At which strain along the line at right angles to a shortest lattice vector under uniaxial stress does W2SeS3 (single layer) attain a minimum direct gap of 1.920 eV, within a tolerance of 0.004 eV? Calculations with optB88-vdW in SIESTA 5.4.2 are used to answer this. All calculations were performed on structures that had been relaxed beforehand with PBEsol. The set of admissible settings is restricted to -1, -0.5, 0, +0.5 and +1 %.

A first calculation is carried out at −0.5 %. It gives 1.907 eV. This is too low. Since a single run does not show in which direction to move, a second run is made at +0.5 %, giving 1.865 eV. From the last two points, a linear estimate puts the target at roughly −0.81 %. Using −1 %, the nearest available setting, the calculation gives 1.922 eV. The result matches the target within the tolerance, and the workflow stops after three runs.